## A survey of crystals that contain sulfur in search of a wanted density

The question here is which of 13 crystals that contain sulfur has a density of 3.92 g/cm³, within 0.08 g/cm³. The density is calculated with SevenNet-l3i5 in SevenNet, one candidate at a time. The candidates and their known mean atomic mass are these:

\begin{tabular}{lrr}
\hline
candidate & structure & mean atomic mass (u) \\
\hline
YGeSbS4 & I-4m2 & 58.8 \\
Sc2ZrAs2S2 & Pmmm & 56.4 \\
Al2CuS2O2 & Imma & 30.5 \\
BaTiS3 & P4mm & 56.3 \\
CaMn5S6 & C2/m & 42.3 \\
Na4SiGeS5O & Cm & 30.7 \\
Cd4SeS3 & P3m1 & 78.1 \\
Ni3S4 & Fd-3m & 43.5 \\
Mg3CdS4 & P-6m2 & 39.2 \\
CdSn4S5 & I4/mmm & 74.8 \\
Li2Nb2S3O3 & R3 & 34.4 \\
Zr2HfTiS2O6 & C2 & 47.4 \\
RbLaZr2S6 & P4/mmm & 59.9 \\
\hline
\end{tabular}

In earlier results for crystals that contain sulfur, the mean atomic mass and the density mostly rise together, those with a higher mean atomic mass having a higher density. We follow this trend in choosing.

1. A first calculation for Sc2ZrAs2S2 yields a density of 4.34 g/cm³.
2. This is too high, so we turn to a crystal with a lower mean atomic mass: Ni3S4, with 43.5 u. It gives 4.84 g/cm³.
3. With Ni3S4 the result moved away from the target, so the mean atomic mass does not account for everything. Since the result is too high, we move to Al2CuS2O2, whose mean atomic mass of 30.5 u is lower. Its result is 3.94 g/cm³.

This settles the question: Al2CuS2O2 gives 3.94 g/cm³, close enough to 3.92 g/cm³, after three runs.